Calculations with rigid-ion Morse in LAMMPS 22 Jul 2025 show at which strain along [001] under uniaxial stress the density of TiSiO4 (P2) comes to 2.55 g/cm³, within 0.01 g/cm³. We can compute results at -3, -1.5, 0, +1.5 and +3 %, and at no other setting.

The search begins at 0 %, with a result of 2.49 g/cm³.

The current result is too low. Because stretching a crystal usually lowers its density, the search turned to −3 %, which gave 2.55 g/cm³.

The value falls within the tolerance. The search took two runs in all.